Here the search is over 9 crystals of space group P3m1 for a volume per atom of 12.31 Å³, allowing 0.30 Å³. The calculations are done one at a time with LDA in SIESTA 5.4.2.

As a guide, the mean atomic mass of all candidates is listed here.

```
candidate   mean atomic mass (u)
TaWSe2S2                    97.8
CdHg2S3                    101.6
TiTeSe                      84.8
YScInN3                     48.5
Sn2TeSeS2                   84.7
InBSb2                      92.3
CdHg2Te3                   149.4
BePbSeS                     81.8
Ge2SbAsTe5                 108.9
```

Earlier results for crystals of space group P3m1 suggest that a higher mean atomic mass usually goes with a larger volume per atom, and we use that to guide the choice.

The first candidate is BePbSeS, with a volume per atom of 23.06 Å³.

This is too high. Going to a lower mean atomic mass leads to YScInN3, at 48.5 u, which gives 12.41 Å³.

This crystal matches the target within tolerance, which ends the search.